**Search among crystals of three elements for a chosen elastic constant C12**

This entry searches 15 crystals of three elements for an elastic constant C12 of 109.63 GPa, within 5.00 GPa. Each candidate is calculated in turn with PET-MAD-S 1.6+D3(BJ) in UPET 0.3.1.

The volumes per atom of the candidates come from earlier calculations. They are as follows.

| candidate | structure | volume per atom (Å³) |
|---|---|---|
| In3As2P | I-4m2 | 27.09 |
| Ru4Ge3Pb | R3 | 15.32 |
| RbLaF4 | R-3m | 18.72 |
| B2PN | P-4m2 | 8.53 |
| Hg5Se2S3 | R3m | 27.08 |
| InAsS4 | I-4 | 25.50 |
| TaRuAs | half-Heusler | 17.19 |
| AlGa2P3 | I-4m2 | 20.04 |
| GaAlP2 | P3m1 | 20.14 |
| BaSr3F8 | R-3m | 16.93 |
| Al2SeS | P-6m2 | 23.41 |
| MgSiO3 | R-3 | 8.67 |
| Si4SnC5 | R3m | 11.36 |
| CaZrS3 | R32 | 23.51 |
| Al5Sb4As | I-4 | 27.66 |

For crystals of three elements, the elastic constant C12 mostly falls as the volume per atom rises. Earlier results show this. The choice of the next candidate follows it.

The first run is for GaAlP2. Its elastic constant C12 is 54.80 GPa. Too low. Si4SnC5 is chosen next for its smaller volume per atom of 11.36 Å³. The result is 107.88 GPa. This crystal is the one sought. The search ends.